Here the task was to find, among 10 crystals that contain boron, a crystal with an effective electron mass of 0.399 mₑ (tolerance 0.020 mₑ). We worked through them one by one with TASK calculations in VASP. Before any of this, the crystal structures had been relaxed with r2SCAN. From earlier calculations we already had the band gap of each candidate, listed below.

```
candidate  structure  band gap (eV)
Al3BAsP3        Pmm2          1.474
GaPbBO4         Pnma          4.780
Cu2B2SeS3         C2          2.169
B7P2N5         I-4m2          0.995
Si2BP          I-42d          0.742
Ga2BP3         I-4m2          1.183
SrGaBO4         Pnma          5.871
BSi2As         I-42d          0.453
GaBAsP          Pmm2          0.734
GaB2P3          P3m1          0.549
```

Among crystals that contain boron, earlier results showed a larger band gap mostly going with a larger effective electron mass, and that guided which candidate we picked.

Our first calculation was for Ga2BP3 and gave an effective electron mass of 0.326 mₑ. It was too low, so we went for a crystal with a larger band gap. That was Al3BAsP3, at 1.474 eV, and it came out at 0.390 mₑ. That matched the target of 0.399 mₑ, and the search ended after two runs.